Calculations with PBE in the unnamed code were used to find at which biaxial strain in the (0001) plane the minimum optical phonon frequency of NbN (WC type) came to 509.7 cm⁻¹, within 1.0 cm⁻¹. At no setting other than -0.5, 0, +0.5 and +1 % was a run possible.

Starting at 0 %, the calculation returned 504.0 cm⁻¹.
Because the value was too low and the direction of change was not yet known, +1 % was tried next, with a result of 491.1 cm⁻¹.
A linear estimate from the last two runs gave about −0.44 %, and the calculation was therefore made at −0.5 %, the nearest setting, yielding 510.2 cm⁻¹.
This was within the tolerance, and the search ended.